**Search over biaxial strain in the (0001) plane for a target density of states near the Fermi level of EuMg2Bi2 (P-3m1)**

At which biaxial strain in the (0001) plane does the density of states near the Fermi level of EuMg2Bi2 (P-3m1) reach 0.810 states/eV per atom, within 0.010 states/eV per atom? Calculations with LDA in FLEUR answer this. The structures were relaxed with PBEsol before these calculations. Results can be obtained at 0, +0.8, +1.6 and +2.4 % only.

The search begins at 0 %, which gives 0.664 states/eV per atom. At the extreme setting of the first run, the value is too low. This leaves settings on one side only. The search moves to +0.8 %. It gives 0.722 states/eV per atom.

The last step went the right way, but not far enough. The next run goes further, to +2.4 %. It gives 0.828 states/eV per atom. The target is bracketed by the runs at +0.8 % and +2.4 %. A run in between, at +1.6 %, gives 0.776 states/eV per atom. No setting meets the target. The target 0.810 states/eV per atom falls between the results for +1.6 % and +2.4 %, which are neighbours. Both miss the tolerance. The nearer one is +2.4 %, at 0.828 states/eV per atom. Linear interpolation gives about +2.12 %.